In this example, the biaxial strain in the (0001) plane is sought at which the in-plane stress of HfAsI (P3m1) reaches 1.9 GPa, within 0.2 GPa. The question is answered by calculations with PBE+D3(BJ) in VASP 6.6.1. Runs are restricted to a fixed set of settings, namely -2, -1, +1 and +2 %.

At -1 %, the first run gives -1.1 GPa. So far the result is too low. It is known that more stretching needs more tensile stress. Accordingly, +1 % is tried next, and 1.0 GPa is obtained.

A straight line through the last two runs reaches the target at about +1.9 %. The nearest setting available is +2 %, where 2.0 GPa is obtained. The target is therefore met within the tolerance, and the search ends here after three runs.